**Looking through crystals of space group Pmm2 for a crystal of the right longitudinal speed of sound**

Here the search is over 10 crystals of space group Pmm2 for a longitudinal speed of sound of 5.6 km/s, allowing 0.1 km/s. The calculations are done one at a time with PET-OMat-S in UPET 0.3.1. From earlier calculations, the mean nearest-neighbour distance of each candidate is already known:

```
candidate      mean nearest-neighbour distance (Å)
Al3In3Sb2AsP3                                 2.52
TiTa2NbN4                                     2.21
FeNi2Pd                                       2.53
Co3Ni3Cu2                                     2.47
Fe2NiPt                                       2.60
Hf3Ta5N8                                      2.22
CuAuPtRu                                      2.68
Al6Sb5P                                       2.59
Fe3Co5                                        2.41
TaMoCN                                        2.21
```

To choose the next candidate, it helps that for crystals of space group Pmm2 a larger mean nearest-neighbour distance has mostly gone with a lower longitudinal speed of sound in earlier results.

The first candidate is Fe3Co5, with a longitudinal speed of sound of 7.0 km/s. Since the result is too high, I moved to a crystal with a larger mean nearest-neighbour distance, namely Fe2NiPt (2.60 Å), which gives 4.7 km/s. The linear estimate from the last two results is a mean nearest-neighbour distance of roughly 2.53 Å. FeNi2Pd, with 2.53 Å, is the closest of those left, and its result is 5.1 km/s. A straight line through the last two results puts the target at a mean nearest-neighbour distance of about 2.44 Å. Of the remaining candidates, Co3Ni3Cu2 is closest, at 2.47 Å, and it gives 5.6 km/s. This crystal matches the target within tolerance, which ends the search.